The target is a volume per atom of 16.38 Å³ for InN (wurtzite), with an accepted deviation of 0.02 Å³. The required biaxial strain in the (0001) plane is found from a series of PBE calculations in ABINIT 10.8.3. Calculations can be performed only at -0.75, 0, +0.75 and +1.5 %.

The search is started at 0 %, where 16.07 Å³ is found. So far the result is too low. It is known that stretching a crystal usually gives it more volume. The search is therefore moved to +1.5 %, and 16.37 Å³ is obtained. The target is thereby met within the tolerance, so no further runs are made.